# Finding the biaxial strain in its plane at which CdPSe3 (single layer) reaches a target film height

Using GPAW 26.7.0 with PBEsol, runs at several settings were made to find the biaxial strain in its plane at which the film height of CdPSe3 (single layer) is 3.483 Å, within 0.005 Å. Only the settings 0, +1, +2 and +4 % were available for the runs.

A first run was made at 0 % and gave 3.533 Å. Run one used an end setting and came out too high. That leaves settings on one side only. Next is +1 %, which gives 3.508 Å. A linear estimate from the last two runs puts the target near +2.0 %, so I chose the nearest available setting, +2 %, where the result is 3.486 Å. Since this result lies within the tolerance, the search was complete after three runs.

The table below lists all of the runs described above, in the order in which they were carried out.

| strain (%) | height (Å) |
|---|---|
| 0 | 3.533 |
| 1 | 3.508 |
| 2 | 3.486 |